For C (diamond), I look for the share of C replaced by Ge at which the maximum zone-centre vibration frequency comes to 491.3 cm⁻¹, within 50.0 cm⁻¹, using GFN1-xTB in tblite 0.8.0. The available runs cover 0, 25, 62.5, 87.5 and 100 %, with nothing in between.

My first run is at 25 %. It gives 1013.2 cm⁻¹. Too high so far, and one point does not show which way to move. A second run at 62.5 % gives 513.4 cm⁻¹. This meets the target 491.3 cm⁻¹ within the tolerance, so no further runs are needed.